Among 14 crystals that contain indium, one is sought whose minimum direct gap equals 1.15 eV to within 0.10 eV. Candidates are calculated one by one with LDA in SIESTA 5.4.2. The candidates and their known mean atomic masses are listed here.

```
candidate            mean atomic mass (u)
GaInTe5 (I-4)                         118
Ga2In3P5 (I-4m2)                       64
In5AsP4 (R3m)                          77
KInTe2 (I4/mcm)                       102
Ba3In2O5F2 (I4/mmm)                    63
Al2InAs3 (I-4m2)                       66
GaInSe2 (P6_3mc)                       86
Sc2InN3 (Immm)                         41
InAlSb2 (Pmc2_1)                       96
MgIn4CdS8 (F-43m)                      61
ScInN2 (P-3m1)                         47
Al2In4Sb3P3 (Cm)                       81
NbInO4 (C2/m)                          45
InS (Pnnm)                             73
```

Previous results for crystals that contain indium relate the two properties. Those with a higher mean atomic mass mostly have a smaller minimum direct gap, and this directs the choice.

1. The search starts with In5AsP4, which gives 0.39 eV.
2. The result falls short of the target. The next candidate should have a lower mean atomic mass, and MgIn4CdS8, at 61 u, is chosen. It yields 1.53 eV.
3. A straight line through the two most recent points reaches the target at a mean atomic mass of roughly 66 u. The nearest candidate left is Al2InAs3, at 66 u, and its result is 1.17 eV.

This crystal fulfils the condition. The search ends after three runs.